Searching crystals that contain cadmium for a target minimum direct gap

Among 10 crystals that contain cadmium, I looked for one with a minimum direct gap of 2.687 eV, within 0.200 eV. I calculated the minimum direct gap with PBE0 in VASP 6.6.1, one candidate at a time. All structures come from an earlier relaxation with PBE, and I used them as they were.

The mean atomic mass of each candidate was already known. I list it below.

```
candidate          mean atomic mass (u)
CdTe (wurtzite)                  120.00
HgCdTe2 (P-4m2)                  142.05
Cd2HgSe2S (I-4m2)                102.57
HfCdSi2O7 (C2)                    41.73
Cd2PbSe2S (I-4m2)                103.67
MgCdW2O8 (P2)                     52.70
Cd4TeSe3 (P-43m)                 101.77
CdS (zinc blende)                 72.23
CdSnF6 (R-3)                      43.14
MgCdSn2O6 (Cm)                    47.01
```

The choice of candidates follows earlier results for crystals that contain cadmium: there, those whose mean atomic mass is higher mostly have a minimum direct gap that is smaller.

The search began with MgCdSn2O6, which gave a minimum direct gap of 3.419 eV. That is too high, so I moved to a crystal with a higher mean atomic mass: MgCdW2O8, at 52.70 u. It gave 5.348 eV. Against the rule of thumb, MgCdW2O8 took the value further from the target. The mean atomic mass evidently does not decide everything, but I continued the search. To bring the value down, I turned to a crystal with a higher mean atomic mass. That was Cd4TeSe3, at 101.77 u, which gave 2.044 eV. The result was below the target, so the next run was CdS, with its lower mean atomic mass of 72.23 u. It gave 2.719 eV. With this result within the tolerance, the search is over after four runs, and this is the crystal I was after.